**Which of the crystals that contain sulfur has the minimum optical phonon frequency we want?**

Our task is to find, among 12 crystals that contain sulfur, a crystal whose minimum optical phonon frequency is 126 cm⁻¹, within 5 cm⁻¹. We use r2SCAN in GPAW and calculate one candidate after another. Here is the volume per atom for each candidate, as found in earlier calculations:

```
candidate	volume per atom (Å³)
Cu2HgGeS4 (I-42m)	20.1
Zn4Te2SeS (P-42m)	24.5
Zn3CdTeS3 (P3m1)	23.0
Hg3TeS2 (P3m1)	29.3
ZnAl2S4 (spinel)	17.9
Na2CdSnSe3S (Cm)	29.5
LiAgS (half-Heusler)	17.9
CdZnS2 (P-4m2)	22.2
ZnGeCS (Pmm2)	15.6
Cd2HgTe2S (P3m1)	31.8
ZnHgS2 (P3m1)	22.6
NaGaS2 (I4/mcm)	20.2
```

Earlier results tell us something useful about crystals that contain sulfur: when the volume per atom is larger, the minimum optical phonon frequency is mostly lower. This guides which candidate we pick. The first candidate is Hg3TeS2, which gives 11 cm⁻¹. To bring the value up, we go to a crystal with a smaller volume per atom: ZnGeCS, at 15.6 Å³. This gives 136 cm⁻¹. To bring the value down, we go to a crystal with a larger volume per atom: ZnAl2S4, at 17.9 Å³. This gives 126 cm⁻¹. This is the one we were after, with the target of 126 cm⁻¹ met, and the search ends after three runs.